At which biaxial strain in the (0001) plane does the volume per atom of ZrCdB2O6 (R-3) reach 11.31 Å³, within 0.02 Å³? We answer this with PBE calculations in GPAW. Only the settings -1, 0, +1 and +2 % can be used.

The search begins at 0 %, which gives 11.26 Å³. The last result is too low, and stretching a crystal usually gives it more volume. The next setting is +2 %. It yields 11.45 Å³. The target lies between the results at 0 % and +2 %. The next run is at +1 %, between the two. It gives 11.35 Å³. 0 % and +1 % are neighbours, and the target of 11.31 Å³ falls between their results. Neither is within the tolerance. No setting meets the target. The nearest result is 11.35 Å³, from +1 %. Linear interpolation puts the target at about +0.6 %.